Lattice parameter c of Li3Bi (I4/mmm) as a function of share of Bi replaced by Sb

The share of Bi replaced by Sb is varied until the calculated lattice parameter c of Li3Bi (I4/mmm) comes within 0.0070 Å of 6.5794 Å. All runs use PBEsol in VASP. The setting can take only the values 0, 33.3, 66.7 and 100 %, and no others are available for calculation.

Starting at 100 %, the calculation gives 6.4777 Å. The value from the first run was too low, and that run already used an extreme setting. So the search can only go one way. 33.3 % comes next and gives 6.5768 Å. This result lies within the tolerance, and the search ended.